Looking through crystals of space group R-3m for a crystal of the right transverse speed of sound

Here the search is over 12 crystals of space group R-3m for a transverse speed of sound of 2.588 km/s, allowing 0.100 km/s. The calculations are done one at a time with PET-MAD-S 1.6 in UPET 0.3.1.

From earlier calculations, the volume per atom of each candidate is already known:

```
candidate	volume per atom (Å³)
CsRbBr2	45.2
Ba2AuClO2	26.2
Zr2HfAl2N5	10.6
ZrHfTi2N4	10.7
SnPb6S7	26.5
SnPb6Te7	34.8
TiSn3S8	22.9
Ta2GeC	14.2
SrPbF4	16.8
Zr2Hf2C3N	12.6
ScGaP2	18.0
Ti5SiN8	10.5
```

Earlier results show that, for crystals of space group R-3m, those with a larger volume per atom mostly have a lower transverse speed of sound. The choice of candidates follows this.

Starting with Zr2Hf2C3N, the calculated transverse speed of sound is 4.011 km/s.

This is too high. Going to a larger volume per atom leads to SnPb6S7, at 26.5 Å³, which gives 1.967 km/s.

Fitting a straight line to the last two results suggests a volume per atom of about 22.3 Å³. Among the remaining candidates, TiSn3S8 (22.9 Å³) is nearest, and it gives 2.650 km/s.

This crystal matches the target within tolerance, which ends the search.